Target minimum direct gap of Si2Ge3SnN8 (Imm2): search over the biaxial strain in the (001) plane

The biaxial strain in the (001) plane is varied until the minimum direct gap of Si2Ge3SnN8 (Imm2) lies within 0.030 eV of 1.987 eV. The minimum direct gap is obtained with PBE in CP2K 2026.2. The structures were not relaxed with the method used here but with PBEsol. Only the settings -2, -1, 0, +1 and +2 % are available for calculation.

The first run, at 0 %, gives 2.231 eV. Too high a value results. A second run at +2 % is made to find the direction and gives 1.929 eV. The target lies between the results at 0 % and +2 %. The next run is at +1 %, between the two, and gives 2.078 eV. The search stops at the neighbouring settings +1 % and +2 %. The target of 1.987 eV lies between the two results. Neither of them is within the tolerance. We report +2 % as the closest, with 1.929 eV. A straight-line estimate between the two gives about +1.6 %.